### Search over biaxial strain in the (001) plane for a chosen volume per atom of ZnIn2Te4 (I-4)

The question is which biaxial strain in the (001) plane brings the volume per atom of ZnIn2Te4 (I-4) to 32.808 Å³, within 0.030 Å³. Each run uses PET-OMAD-S in UPET. Available settings for runs: -1, -0.5, 0, +0.5 and +1 %, and none in between.

At +1 %, the result is 32.957 Å³. So far the result is too high, and stretching a crystal usually gives it more volume. The search therefore moves to 0 %: 32.629 Å³. A linear estimate from the last two runs puts the target near +0.55 %. The closest setting, +0.5 %, yields 32.800 Å³. That meets the target of 32.808 Å³ within tolerance. The search stops here, after three runs.